The uniaxial stress of InBO3 (R-3c) was to be brought to -2.105 GPa, within 0.400 GPa, by choosing the strain along [1-100] under uniaxial stress. Each run used PET-OMat-S in UPET. Runs were possible only at -2, -1, +1 and +2 %.

The first run, at +1 %, gave 2.141 GPa. The value so far was too high. Since more stretching needs more tensile stress, the next run used -2 %, which gave -4.160 GPa. The last two results, joined by a straight line, pointed to about -1.0 %. The nearest setting was -1 %, which gave -2.118 GPa. The tolerance was met at this point, and the search for -2.105 GPa was complete.